My aim in this section is to find the pressure at which ZnSe (wurtzite) attains a mean nearest-neighbour distance of 2.4062 Å, to within 0.0020 Å. The calculations were done with PBEsol, using VASP 6.6.1. The available data are limited to the settings 0, 1, 2, 3 and 4 GPa.

At 0 GPa, the starting point, the result is 2.4409 Å. The value so far is too high. Since pressure usually brings the atoms closer together, I move to 2 GPa, which gives 2.4181 Å.

The straight line through the previous two results meets the target near 3.0 GPa. I chose 3 GPa as the closest setting and obtained 2.4076 Å. This meets the target of 2.4062 Å within the tolerance, which concludes the search.